Determination of the pressure that gave BN (zinc blende) the wanted width of the top valence band

The task was to find the pressure at which the width of the top valence band of BN (zinc blende) reached 6.91 eV, within 0.02 eV. This was determined with LDA calculations in the unnamed plane-wave code. Runs were restricted to 0, 4.5, 9 and 22.5 GPa.

Run one was done at 0 GPa and gave 6.77 eV.

Since the first run was already at the limit of the range and gave too low a value, the remaining settings all lay in one direction. 9 GPa was selected next. Result: 6.92 eV.

The tolerance was met, and the search ended here.

For reference, interpolating between the runs gave about 8.40 GPa for exactly 6.91 eV.